I searched for the pressure at which the calculated volume per atom of Al2Au (antifluorite) equals 16.09 Å³ within 0.10 Å³. All runs used r2SCAN in GPAW. I could run the calculations only at the following settings: 0, 5, 10 and 20 GPa.

A first run at 5 GPa resulted in 17.50 Å³. The last result was too high, and because pressure lowers the volume per atom, the following run used 10 GPa. It returned 16.93 Å³. According to a linear estimate, the target lies at about 17.4 GPa. The run at 20 GPa, as close to this as the settings allow, gave 16.02 Å³. With this value inside the tolerance, I ended the search, having made three runs.